We seek, among 11 crystals of three elements, a crystal with a minimum direct gap of 1.87 eV. A deviation of 0.20 eV is accepted. Each candidate is calculated separately with PBE0@PBE, using GPAW. The crystal structures had been relaxed beforehand with PBEsol. The table gives the mean atomic mass of each candidate. These values are known in advance.

| candidate | structure | mean atomic mass (u) |
|---|---|---|
| W3MoSe12 | P4 | 100 |
| AlBN2 | P3m1 | 16 |
| Ca3AsN | Pnma | 42 |
| ZnCdTe2 | P3m1 | 108 |
| ZnSiO3 | R32 | 28 |
| ZrHfSe4 | Pc | 98 |
| MgSiO3 | C2/m | 20 |
| HfSn3O8 | Amm2 | 55 |
| Cd3Te2Se | Cm | 112 |
| KTlI2 | P-3m1 | 124 |
| Zn3Se2S | Imm2 | 64 |

Among crystals of three elements, a higher mean atomic mass mostly goes with a smaller minimum direct gap. We use this to guide the search.

The first candidate is ZnSiO3. Its minimum direct gap comes out as 6.48 eV.

The result lies above the target. We therefore turn to a crystal with a higher mean atomic mass: ZnCdTe2, at 108 u. Its value is 2.27 eV.

A straight line through the last two results puts the target at a mean atomic mass of about 116 u. Of the remaining candidates, Cd3Te2Se comes nearest, at 112 u. It gives 1.97 eV.

This is the crystal we were looking for.